## Picking a crystal with a set Debye temperature from crystals of space group Cm

To find a crystal among 14 crystals of space group Cm with a Debye temperature of 504.16 K (within 10.00 K), I calculated candidates one at a time using MACE-MPA-0 in MACE 0.3.16.

From earlier calculations, the mean nearest-neighbour distance of each candidate is already known:

\begin{tabular}{lr}
\hline
candidate & mean nearest-neighbour distance (Å) \\
\hline
AlGa2In2Sb2As3 & 2.56 \\
Pt4Se3S5 & 2.43 \\
Nb3V2N5 & 2.15 \\
Al2GaInSe6 & 2.46 \\
Ge2Sn2TeSe3 & 2.78 \\
Al2Ga4P3N3 & 2.08 \\
Nb3Si4Ge2C5 & 1.98 \\
CdCu2SnSe3S & 2.42 \\
Zr2Hf3TiN6 & 2.22 \\
MgZnSe2 & 2.52 \\
Al3AsPN & 2.12 \\
Zn3CdO4 & 2.02 \\
Al8In2SbAs4P5 & 2.43 \\
Mg3ZnCd2O6 & 2.03 \\
\hline
\end{tabular}

Among crystals of space group Cm, a larger mean nearest-neighbour distance mostly goes with a lower Debye temperature, at least in earlier results. That is a useful guide here.

The first candidate is Al2GaInSe6, and its Debye temperature comes out as 189.75 K.

Too low. Moving to a smaller mean nearest-neighbour distance, the next candidate is Nb3Si4Ge2C5 at 1.98 Å, giving 500.13 K.

It falls within the tolerance, so the crystal has been found.